For AlGa3SbP3 (Pmm2), runs with PET-OMat-S in UPET were used to locate the share of Ga replaced by In that gives a lattice parameter c of 11.4452 Å ± 0.0200 Å. The search is restricted to the computed settings, namely 0, 16.7, 66.7, 83.3 and 100 %.

The first run, at 16.7 %, gives 11.4742 Å. The value is too high, and a single point does not indicate the direction of change. A second run at 66.7 % gives 11.8998 Å. Moving in that direction led away from the target. The next calculation, at 0 %, gives 11.3979 Å. The search ends without a match. Settings 0 % and 16.7 % are neighbours, and their results bracket 11.4452 Å, yet both fall outside the tolerance. Linear interpolation places the target at roughly 10 %. The nearest result is that of 16.7 %, namely 11.4742 Å.